At what share of In replaced by Al does the estimated Vickers hardness of In6As5P (Cm) reach 4.64 GPa, within 0.08 GPa? To be settled by PBE calculations in the unnamed plane-wave code. Only 33.3, 66.7, 83.3 and 100 % can be run, and nothing else is available.

Starting at 66.7 % gives 5.38 GPa. Result above target, direction not yet known. A further run at 83.3 % gives 5.76 GPa. From a linear estimate the target lies at about 34 %. The run at 33.3 %, as near as is available, gives 4.64 GPa. That meets the target of 4.64 GPa within tolerance. No further runs needed.